Problem: find the pressure for which the calculated band gap of CO2 (Pbcn) lies within 0.040 eV of 9.800 eV. Method: mTASK, in VASP 6.6.1. The atomic positions and cell shapes come from an earlier relaxation with HSE06+D3. Only the following settings are available for runs: 0, 2, 4 and 8 GPa.

Starting at 8 GPa, we find 9.346 eV. An initial calculation at the limit of the range gave a value below the target. Only settings in one direction are therefore left, and 4 GPa follows with 9.669 eV. If the value changes linearly, the target lies at about 2.4 GPa. So we take 2 GPa, the nearest setting, and find 9.879 eV. Between 2 GPa and 4 GPa, which are adjacent settings, the result crosses the target of 9.800 eV. Neither of them is within the tolerance, however. Of the two, 2 GPa comes closest with 9.879 eV. Drawing a straight line between the two results, we would expect the target at about 2.8 GPa.